The question is which of 14 point defects in crystals that contain gallium has a maximum gap near the Fermi level of 2.9 eV, within 0.1 eV. To answer it, the maximum gap near the Fermi level is calculated with r2SCAN in VASP, one candidate after the other. Earlier calculations give the distance to the site's neighbours for every candidate, as shown in the table.

| candidate | crystal structure | defect | mean distance to neighbours (Å) |
|---|---|---|---|
| ZnGaPS | R3m | N-doped, cell of 28 atoms | 1.967 |
| Al3GaBiAs3 | R3m | Zn-doped, cell of 32 atoms | 2.466 |
| Al4Ga2AsP5 | Cm | Pb-doped, cell of 36 atoms | 2.680 |
| Al5GaAs6 | Cm | Ge-doped, cell of 36 atoms | 2.435 |
| Sc2AlGaO6 | Cm | 25% Mg | 1.961 |
| AlGa4AsP4 | R3m | Zn-doped, cell of 30 atoms | 2.361 |
| AlGa4As5 | I-4 | Pb-doped, cell of 40 atoms | 2.732 |
| ScAl2Ga3N6 | Cm | 5.56% C | 2.031 |
| Al3GaAs2P2 | Pm | 12.5% Si | 2.418 |
| Al5GaN6 | Cm | 8.33% O | 1.958 |
| Ga3In3As5P | Pmm2 | Si-doped, cell of 24 atoms | 2.376 |
| AlGaAg2Te4 | I-4 | Ge-doped, cell of 32 atoms | 2.748 |
| Al2Ga3As5 | R3m | Zn-doped, cell of 30 atoms | 2.443 |
| GaSb | zinc blende | Zn-doped, cell of 32 atoms | 2.616 |

For point defects in crystals that contain gallium, earlier results suggest that the distance to the site's neighbours and the maximum gap near the Fermi level tend to move in opposite directions. Candidates with a larger distance to the site's neighbours are therefore expected to have a smaller maximum gap near the Fermi level.

The first candidate is Ge-doped AlGaAg2Te4, and its maximum gap near the Fermi level comes out as 0.4 eV.

Since the value is too low, we turn to ScAl2Ga3N6 with 5.56% C, with a smaller distance to the site's neighbours of 2.031 Å. The result is 1.6 eV.

This is too low, so a crystal with a smaller distance to the site's neighbours is tried next: Al5GaN6 with 8.33% O, whose distance to the site's neighbours is 1.958 Å. It gives 3.9 eV.

A linear estimate from the last two results places the target near a distance to the site's neighbours of 1.990 Å. The closest remaining candidate is N-doped ZnGaPS (1.967 Å), which yields 2.1 eV.

The value falls short of the target, so the next choice is Sc2AlGaO6 with 25% Mg, whose distance to the site's neighbours is smaller at 1.961 Å. Its result is 2.9 eV.

This crystal is the one that was looked for, and the search ends here.